Sought: the strain along [0001] under uniaxial stress at which the minimum direct gap of KSrCO3F (P-6m2) reaches 5.86 eV, within 0.01 eV. This is answered by calculations with HSE06@PBE in GPAW. A separate PBEsol relaxation preceded these calculations. No settings other than 0, +1.5, +3 and +4.5 % are available for runs.

The search begins at 0 %, which gives 6.00 eV.
The result from the first run, made at one end of the settings, is too high. The search is thus confined to one side, and +1.5 % follows. The value obtained is 5.95 eV.
The last two runs, joined by a straight line, point to about +4.2 %. At +4.5 %, the nearest available, 5.84 eV is obtained.
The results at +1.5 % and +4.5 % bracket the target. At +3 %, in between, 5.90 eV is obtained.
The results of +3 % and +4.5 %, two neighbouring settings, lie on either side of 5.86 eV. Neither is within the tolerance, so no setting is found. The nearer result is that of +4.5 %, 5.84 eV. Interpolating linearly gives an estimate of about +4.0 %.